**What strain along [100] under uniaxial stress gives GeSn (Pmma) the uniaxial stress we are after**

At what strain along [100] under uniaxial stress does the uniaxial stress of GeSn (Pmma) reach 0.59 GPa, to within 0.07 GPa? Calculations with GFN1-xTB in tblite answer the question. Only certain settings are open to the calculations here, namely -1.6, -0.8, +0.8 and +1.6 %.

Starting at -1.6 %, we obtain -0.78 GPa. Because more stretching needs more tensile stress, a value that is too low points towards +0.8 %. Running that setting yields 0.30 GPa.

The linear estimate from the two latest runs is about +1.44 %. Running at +1.6 %, the nearest possible setting, gives 0.57 GPa. That is within the tolerance, so the search stops here.